# Which biaxial strain in the (10-10) plane gives YGa2InO6 (R3) the density we want

So for YGa2InO6 (R3), we're looking for the biaxial strain in the (10-10) plane where the density comes out at 5.870 g/cm³, within 0.010 g/cm³. The runs are PBE, done in VASP. Runs are possible at 0, +1, +2 and +3 %. That's the full list.

At 0 %, the result is 6.069 g/cm³. That's our starting point.

Right now we are too high. Here is the physics: stretching a crystal usually lowers its density. That points to +1 %. The result is 6.003 g/cm³.

A linear estimate from the last two runs says about +3.0 %. Closest available is +3 %. It gives 5.869 g/cm³.

Close enough to 5.870 g/cm³. We can stop.